The task was to find which of 16 crystals of space group P2_1 had a mean nearest-neighbour distance of 1.68 Å, within 0.03 Å. The mean nearest-neighbour distance was calculated with LDA in CP2K for one candidate at a time.

The mean atomic mass of each candidate was already known and is listed in the following table.

```
candidate  mean atomic mass (u)
Ge5Sn                      80.3
InNi2Sb                    88.5
SiGe5                      65.2
SbP                        76.4
Ge5Pb                      95.1
Zn2SiGeN4                  35.9
MnGaFeAs                   63.9
SiGeN2O                    28.9
Si3GeC2                    30.2
Co2SiGe                    54.6
AsP                        52.9
AlGaInN3                   42.3
ZnTeH4N2                   28.1
CoNiSi2                    43.4
Mg2SiGeN4                  25.7
ScAlInN3                   38.1
```

Earlier results for crystals of space group P2_1 showed that those with a higher mean atomic mass mostly had a larger mean nearest-neighbour distance, and this was used to guide the choice of candidates.

For the first candidate, Zn2SiGeN4, the mean nearest-neighbour distance was 1.82 Å.

The value was too high. The next candidate therefore had a lower mean atomic mass: ZnTeH4N2, with 28.1 u, which gave 1.36 Å.

The last two results, joined by a straight line, pointed to a mean atomic mass of about 33.5 u. The next candidate was therefore Si3GeC2, with 30.2 u, and it gave 1.97 Å.

This was too high, so a crystal with a lower mean atomic mass was chosen next: SiGeN2O, whose mean atomic mass was 28.9 u. It gave 1.68 Å.

This crystal was therefore the one sought, found after four runs.